This exercise looks for an elastic constant C44 of 17.7 GPa, within 2.0 GPa, among 12 crystals that contain magnesium. Candidates are run one after the other with PBEsol in the unnamed plane-wave code.

Earlier calculations give the mean nearest-neighbour distance for every candidate. These values are collected in the following table.

```json
[
  {"candidate": "MgZnHgO3 (P3m1)", "mean nearest-neighbour distance (Å)": 1.9955},
  {"candidate": "MgAlInO4 (R3m)", "mean nearest-neighbour distance (Å)": 1.9438},
  {"candidate": "Mg2AsH (P4/mmm)", "mean nearest-neighbour distance (Å)": 2.2762},
  {"candidate": "MgGeSbN (P3m1)", "mean nearest-neighbour distance (Å)": 2.1209},
  {"candidate": "Mg2GaCuSe4 (I-42m)", "mean nearest-neighbour distance (Å)": 2.4549},
  {"candidate": "MgPbO3 (R3c)", "mean nearest-neighbour distance (Å)": 2.0762},
  {"candidate": "MgZnGeSnO6 (R3)", "mean nearest-neighbour distance (Å)": 1.9509},
  {"candidate": "Mg2Cd3Te5 (I-4m2)", "mean nearest-neighbour distance (Å)": 2.7956},
  {"candidate": "Mg2TiSnO6 (R3)", "mean nearest-neighbour distance (Å)": 1.9722},
  {"candidate": "Mg3ZnSn2O8 (R-3m)", "mean nearest-neighbour distance (Å)": 2.0062},
  {"candidate": "MgSn2As2 (R-3m)", "mean nearest-neighbour distance (Å)": 2.7694},
  {"candidate": "Mg2ZnCdO4 (P3m1)", "mean nearest-neighbour distance (Å)": 1.9919}
]
```

Earlier results for crystals that contain magnesium suggest a rule. Those with a larger mean nearest-neighbour distance mostly show a lower elastic constant C44, and this steers the choice.

We start with Mg2GaCuSe4 and obtain an elastic constant C44 of 24.9 GPa. Since the value is above the target, the next choice is MgSn2As2, whose mean nearest-neighbour distance is larger at 2.7694 Å. The result is 34.9 GPa. MgSn2As2 went the wrong way relative to the target. The mean nearest-neighbour distance does not tell the whole story, so the search continues. We need a lower value and therefore a larger mean nearest-neighbour distance. The next candidate, Mg2Cd3Te5 (2.7956 Å), yields 17.9 GPa. This is the crystal the search was looking for.